The question considered here is which biaxial strain in the (001) plane brings the minimum direct gap of CaMg2CdSe4 (Cm) to 2.278 eV, to within 0.010 eV. It is answered by calculations in GPAW with r2SCAN. Runs were possible at 0, +1, +2 and +3 % only, and the discussion below is confined to these settings.

Beginning at +1 %, the first run returns 2.453 eV. The result is too high. Since one run alone does not indicate the direction in which to proceed, a further calculation follows at 0 %, which yields 2.521 eV. A linear estimate based on the last two runs places the target near +3.6 %. The closest setting that can be used is +3 %, and there the result is 2.285 eV. This is sufficiently close to the target value of 2.278 eV, and the search ends here.